**Searching crystals that contain niobium for a target Debye temperature**

The task is to find which of 13 crystals that contain niobium has a Debye temperature of 327.55 K, within 10.00 K. The Debye temperature is calculated for one candidate at a time, with PET-OMAD-S in UPET. The mean nearest-neighbour distance of every candidate is known from earlier calculations. It is listed below.

```
candidate     structure  mean nearest-neighbour distance (Å)
Zr2NbCN2           P3m1                                2.237
TaNbCN           P4/mmm                                2.202
Nb6CN5             C2/m                                2.144
NbW2        cubic Laves                                2.779
TaNb3N4            Pmm2                                2.188
NbIr             P4/mmm                                2.784
Hf2NbC2N           I4mm                                2.243
Nb2Cd3SbP3          R3m                                2.489
TaNb3Bi2P2         Pmm2                                2.638
NbWO5              Amm2                                1.913
NbPdSi             Pnma                                2.495
Ta3Nb3P2N4           P1                                2.261
NbGe2              Cmcm                                2.627
```

Earlier results for crystals that contain niobium show a trend. Those with a larger mean nearest-neighbour distance mostly have a lower Debye temperature. This guides the choice. The rule applies only to crystals that contain niobium.

The first candidate is NbW2. Its Debye temperature comes out at 315.11 K.

Too low. The next pick is TaNb3Bi2P2, whose mean nearest-neighbour distance is smaller, at 2.638 Å. The result is 309.54 K.

Against the rule of thumb, TaNb3Bi2P2 moved the value away from the target. The mean nearest-neighbour distance does not settle everything. The search carries on. Since the value is below the target, a candidate with a smaller mean nearest-neighbour distance is chosen: NbPdSi, at 2.495 Å. Its result is 416.91 K.

Drawn straight through the last two results, the line meets the target near 2.614 Å in mean nearest-neighbour distance. NbGe2 comes nearest of the rest, at 2.627 Å. The value is 328.83 K.

The match is found. The search ends here, after four runs.